AlGaO3 (C2/m): adjusting the biaxial strain in the (001) plane to reach a set volume per atom

Problem: at which biaxial strain in the (001) plane does the volume per atom of AlGaO3 (C2/m) reach 9.947 Å³, within 0.020 Å³? We answer this with PBEsol calculations in VASP. Calculations are available only at the following settings: -3, -2, -1 and 0 %.

Starting at 0 %, the calculation yields 10.099 Å³.

The value so far is too high. Because stretching a crystal usually gives it more volume, the next setting should lie on the side this indicates, so we try -1 %. It gives 9.959 Å³. Here the result meets the target within the tolerance, and the search is complete after two runs.